This record addresses the following question: at which biaxial strain in the (0001) plane does the band gap of ZnS (P6_3mc) reach 1.94 eV, within 0.01 eV? The answer is determined by calculations with PBEsol in VASP 6.6.1. Calculations are available only at the following settings: 0, +0.5, +1 and +1.5 %.

The run at 0 %, the first of the series, gives 2.10 eV. The search began at the end of the range of settings. That result exceeded the target, which leaves settings in only one direction. Accordingly, +0.5 % followed, with a result of 2.06 eV. The direction was correct, but the target was not yet reached. At +1.5 %, the result is 1.95 eV. This is within the tolerance, and the search ends here.